This section looks for the biaxial strain in the (010) plane that gives Si2GeN4 (P2_1/m) a minimum direct gap of 3.857 eV, allowing a tolerance of 0.020 eV. The calculations were carried out with revPBE in SIESTA 5.4.2. Prior to the calculations reported here, each structure was relaxed with PBEsol. In practice, runs were possible at the following settings and no others: -1, -0.5, 0, +0.5 and +1 %.

Starting at −0.5 % gives a value of 4.020 eV. This is too high. One result is not enough to tell which way to move, so a second run was done at +0.5 %, and it gives 3.858 eV. This is close enough to 3.857 eV to meet the tolerance, and so the search ended.